### Adjusting the mean nearest-neighbour distance of Zn3TeS2 (I-4m2) by varying the biaxial strain in the (001) plane

The question is at which biaxial strain in the (001) plane the mean nearest-neighbour distance of Zn3TeS2 (I-4m2) reaches 2.4027 Å, within 0.0010 Å. Calculations with Stillinger-Weber in LAMMPS 22 Jul 2025 provide the answer. Only the settings -4.5, -3, -1.5 and 0 % can be examined, as the runs are restricted to these values.

The search begins at 0 %, where the value is 2.4202 Å. Because stretching a crystal usually moves its atoms apart, a result that is too high points to the side of the range where −1.5 % lies, and the run at that setting gave 2.4108 Å. A straight line through the last two results reaches the target at about −2.8 %. The nearest available setting is −3 %, which gives 2.4029 Å. That result falls within the tolerance, which brought the search to an end.